We look for the biaxial strain in the (001) plane that brings the minimum optical phonon frequency of FePt (P4/mmm) to 167 cm⁻¹ (tolerance 1 cm⁻¹), using MEAM in LAMMPS. Runs are possible only at -1.6, -0.8, 0, +0.8 and +1.6 %.

The first run, at 0 %, gives 173 cm⁻¹.
That is too high. One run does not show which way to go, so a second run follows at +1.6 %. It gives 183 cm⁻¹.
By a straight line through the two latest runs, the target falls at about -0.96 %. The closest setting, -0.8 %, yields 170 cm⁻¹.
A linear estimate places the target at about -1.35 %. Since -1.6 % is the nearest available setting, the next run uses it and gives 167 cm⁻¹.
The value falls within the tolerance. No further run is needed.